Identifying a crystal with a prescribed effective electron mass among crystals of space group P-3m1

The goal was to identify which of 8 crystals of space group P-3m1 has an effective electron mass of 0.42 mₑ to within 0.02 mₑ. For this purpose, the effective electron mass was calculated with GLLB-SC in GPAW 26.7.0, one candidate after another. All calculations were performed on structures that had previously been relaxed with rev-vdW-DF2.

The following table gives, for each candidate, the minimum direct gap known from earlier calculations.

| candidate | minimum direct gap (eV) |
|---|---|
| ZrPtS4 | 1.7 |
| GeBi2Sb2Se7 | 0.4 |
| CdGe2I6 | 3.1 |
| GeBi2Sb2S7 | 1.0 |
| MoTeSe | 1.4 |
| Sc2Ge2Te5 | 1.2 |
| Ge2As2Te5 | 0.6 |
| Sc2Ge2Se5 | 1.3 |

Earlier results for crystals of space group P-3m1 show that those with a larger minimum direct gap mostly also have a larger effective electron mass, and this trend guided the choice among the candidates. The first candidate, ZrPtS4, gives an effective electron mass of 0.62 mₑ. As the value lies above the target, the search continued with GeBi2Sb2S7, which has a smaller minimum direct gap of 1.0 eV and gives 0.27 mₑ. A straight line through the last two results puts the target at a minimum direct gap of about 1.3 eV. Of those left, Sc2Ge2Se5 comes nearest (1.3 eV), and it gives 0.28 mₑ. The value falls short of the target, and we therefore selected MoTeSe, whose minimum direct gap of 1.4 eV is larger. Its calculation gives 0.60 mₑ. Taken together with the rule that guided the search, the results so far place the desired crystal at a minimum direct gap between 1.3 eV and 1.4 eV. None of the candidates that remain untried falls within this interval, so the search ends here without a match. The closest value obtained was that of Sc2Ge2Se5, at 0.28 mₑ.